**Selecting one of the crystals of two elements by its band gap**

This section looks for a band gap of 0.54 eV among 12 crystals of two elements, with a tolerance of 0.10 eV. Calculations use PBEsol in GPAW 26.7.0 and are done one by one. Before these calculations, all structures had been relaxed with HSE06.

Known values of the mean atomic mass for all candidates:

| candidate | structure | mean atomic mass (u) |
|---|---|---|
| CaF2 | fluorite | 26 |
| ZnTe | zinc blende | 96 |
| HfO2 | P2_1/c | 70 |
| ZnO | wurtzite | 41 |
| ZnS | P3m1 | 49 |
| TeO2 | P4_12_12 | 53 |
| TiO2 | rutile | 27 |
| CdSe | wurtzite | 96 |
| SiC | P6_3mc | 20 |
| CdTe | zinc blende | 120 |
| ZnS | P6_3mc | 49 |
| SnS2 | Fd-3m | 61 |

Earlier results for crystals of two elements show that those with a higher mean atomic mass mostly have a smaller band gap. This guides the choice.

The search begins with CaF2. The calculated band gap is 7.05 eV.

This is too high. A crystal with a higher mean atomic mass is next: CdTe, with 120 u. It gives 0.59 eV.

That is within the tolerance, so this crystal is the one sought. The search took two runs.